This section identifies which of 15 crystals of three elements has an effective electron mass of 0.205 mₑ, within 0.020 mₑ. The effective electron mass is calculated for one candidate at a time with PBE+D3(BJ) in SIESTA. The table below lists the band gap of each candidate, taken from earlier calculations.

| candidate | structure | band gap (eV) |
|---|---|---|
| MgSnO2 | P2_1/m | 1.69 |
| GaIn3Se4 | P3m1 | 0.36 |
| BPO4 | I-4 | 7.75 |
| Na3LiBr4 | Pm-3m | 4.47 |
| InAlN2 | Cm | 1.20 |
| Mg2PCl | R3m | 0.35 |
| B3PN2 | Imm2 | 0.64 |
| CaMg3H8 | Immm | 2.74 |
| MgCdTe2 | P3m1 | 1.48 |
| GaAlN2 | R3m | 2.72 |
| CaPbF4 | R-3m | 4.68 |
| Cd4S3O | P-43m | 0.51 |
| ZnIn2Se4 | Ama2 | 0.75 |
| ZnHgS2 | P6_3mc | 0.64 |
| GaCuCl4 | C2/m | 0.72 |

Earlier results for crystals of three elements show that those with a larger band gap mostly have a larger effective electron mass. This trend guides the choice of candidates.

BPO4 is taken first and gives 1.408 mₑ. This is too high, so a crystal with a smaller band gap is taken next: GaCuCl4, whose band gap is 0.72 eV. It gives 0.638 mₑ. The value lies above the target. The search therefore moves to Mg2PCl, with a smaller band gap of 0.35 eV, and obtains 0.190 mₑ. With its result inside the tolerance, this crystal is the one sought, and no further candidates are examined.